The aim of this part of the work was to locate the biaxial strain in the (001) plane for which the volume per atom of TiGeO4 (I-4m2) equals 10.788 Å³ within a tolerance of 0.020 Å³. The calculations were carried out with PET-OMAD-S+D3(BJ) in UPET. Since runs are possible only at -2.4, -1.2, 0, +1.2 and +2.4 %, the answer is restricted to these values.

We began at 0 %, where the calculation yields 10.897 Å³. It is known that stretching a crystal usually gives it more volume. As the current result was too high, this pointed to -2.4 % as the next setting, and the run there gave 10.696 Å³. From a linear estimate through the previous two runs, the target should lie at about -1.3 %. The closest setting that can be used is -1.2 %, and it gives 10.794 Å³. The result is thus within the tolerance, and the search concluded after three runs in total.

The runs described above are summarized in the following table in the sequence in which they were made.

```
strain (%)  volume per atom (Å³)
0                         10.897
-2.4                      10.696
-1.2                      10.794
```